This section traces a search for the share of Si replaced by Ge at which the formation energy of Si2N2O (Cmc2_1) equals -1.726 eV/atom, within 0.050 eV/atom, based on MS1 calculations performed in VASP. No settings other than 0, 25, 50, 75 and 100 % were considered in the runs.

A first calculation at 50 % gives a value of -1.152 eV/atom. This is too high, and a single run does not show which way to go, so a second run is made at 25 %. It gives -1.421 eV/atom. The last step went in the right direction but not far enough, so the next run goes further, to 0 %. It gives -1.691 eV/atom. This meets the target of -1.726 eV/atom within the tolerance, which concludes the search after three runs.

The following table summarizes each of the runs described above, in order of execution.

| share replaced (%) | formation energy (eV/atom) |
|---|---|
| 50 | -1.152 |
| 25 | -1.421 |
| 0 | -1.691 |